**Setting the density of In2AsN (Pmc2_1) by varying the share of In replaced by Ga**

The question is this. At which share of In replaced by Ga does the density of In2AsN (Pmc2_1) reach 5.813 g/cm³, within 0.020 g/cm³? Calculations with PBEsol in VASP 6.6.1 will answer it. Calculations are available only at the following settings: 0, 25, 50, 75 and 100 %.

A first calculation at 75 % yields 5.987 g/cm³. The result lies too high. A single run cannot tell us the direction. A second run at 50 % gives 6.142 g/cm³.

The value moved away from the target. We therefore turn to 100 %, on the opposite side. The result is 5.811 g/cm³. The result is close enough to 5.813 g/cm³. The search is complete after three runs. If we interpolate between the runs, exactly 5.813 g/cm³ corresponds to about 99.7 %.